## Strain along [0001] under uniaxial stress and the mean nearest-neighbour distance of Mg2Zn3Cd3O8 (P3m1)

For Mg2Zn3Cd3O8 (P3m1), the question was at which strain along [0001] under uniaxial stress its mean nearest-neighbour distance would equal 2.0256 Å, within 0.0007 Å. It was answered with MACE-MPA-0 calculations run in MACE. The calculations could be set up only at the following settings: -2.4, -1.2, 0, +1.2 and +2.4 %.

The first run, at 0 %, gave 2.0314 Å.

At this point the result was too high. It is known that stretching a crystal usually moves its atoms apart, so the search moved to -2.4 %. This gave 2.0255 Å.

This met the target within the tolerance. In all, two runs were made.

Exactly 2.0256 Å would have been reached at about -2.36 %, interpolating between the runs.